A target density among crystals of space group P-3m1

The target is a density of 3.8 g/cm³, with a tolerance of 0.4 g/cm³. We compute candidates from 13 crystals of space group P-3m1 one after the other, using PBE in the unnamed plane-wave code. For each candidate we already know the mean atomic mass, given below:

<table>
<tr><th>candidate</th><th>mean atomic mass (u)</th></tr>
<tr><td>In</td><td>114.8</td></tr>
<tr><td>Al2Ni</td><td>37.6</td></tr>
<tr><td>La</td><td>138.9</td></tr>
<tr><td>AlC</td><td>19.5</td></tr>
<tr><td>Sc5S</td><td>42.8</td></tr>
<tr><td>Ta3Bi2I3</td><td>167.7</td></tr>
<tr><td>Ta3TeH2</td><td>112.1</td></tr>
<tr><td>Zn3BH9</td><td>16.6</td></tr>
<tr><td>Hg2Se</td><td>160.1</td></tr>
<tr><td>PtIr4</td><td>192.8</td></tr>
<tr><td>AlHgSe2</td><td>96.4</td></tr>
<tr><td>V</td><td>50.9</td></tr>
<tr><td>VMo3S8</td><td>49.6</td></tr>
</table>

Earlier results indicate that, among crystals of space group P-3m1, the density is mostly higher when the mean atomic mass is higher. We let this guide the search. We begin with Sc5S and find 3.1 g/cm³. Too low. Next comes V, with a higher mean atomic mass of 50.9 u. We obtain 6.1 g/cm³. Since the result is too high, we go to a lower mean atomic mass: VMo3S8, at 49.6 u, gives 4.1 g/cm³. That is within the tolerance, so the search has found its crystal.